## Selecting from crystals that contain iron by density

The question is which of 14 crystals that contain iron has a density of 10.93 g/cm³. A tolerance of 0.30 g/cm³ is allowed. Each candidate is calculated one at a time with PBEsol in VASP. The mean atomic mass is known for all candidates. The table gives it.

<table>
<tr><th>candidate</th><th>structure</th><th>mean atomic mass (u)</th></tr>
<tr><td>FePbO3</td><td>cubic perovskite</td><td>62.21</td></tr>
<tr><td>ZrGa2Fe2</td><td>I4/mmm</td><td>68.47</td></tr>
<tr><td>FeNi2</td><td>Pmmm</td><td>57.74</td></tr>
<tr><td>CrFeCo6Si8</td><td>R3</td><td>42.88</td></tr>
<tr><td>CrFeNi2</td><td>Pmmm</td><td>56.31</td></tr>
<tr><td>Fe3Ni2Re3</td><td>Amm2</td><td>105.44</td></tr>
<tr><td>Fe2NCl</td><td>C2</td><td>40.29</td></tr>
<tr><td>FeAgAsCl</td><td>R3m</td><td>68.52</td></tr>
<tr><td>Fe2Co3Ni3</td><td>P-4m2</td><td>58.07</td></tr>
<tr><td>Fe4Co2SiGe</td><td>Pmn2_1</td><td>55.25</td></tr>
<tr><td>MnFeCoPt</td><td>Pmm2</td><td>91.20</td></tr>
<tr><td>Li3Fe3PtO8</td><td>R-3m</td><td>34.10</td></tr>
<tr><td>Fe3C</td><td>Pnma</td><td>44.89</td></tr>
<tr><td>Fe2Co3Ni2Pt</td><td>Fmm2</td><td>75.12</td></tr>
</table>

Among crystals that contain iron, a higher mean atomic mass mostly goes with a higher density. Earlier results show this. We use it to pick the next candidate.

1. We start with CrFeCo6Si8. The result is 6.60 g/cm³.
2. This is too low. So a crystal with a higher mean atomic mass comes next. That is Fe2Co3Ni2Pt, with a mean atomic mass of 75.12 u. It gives 11.10 g/cm³.

This matches the target of 10.93 g/cm³. The crystal sought is found after two runs.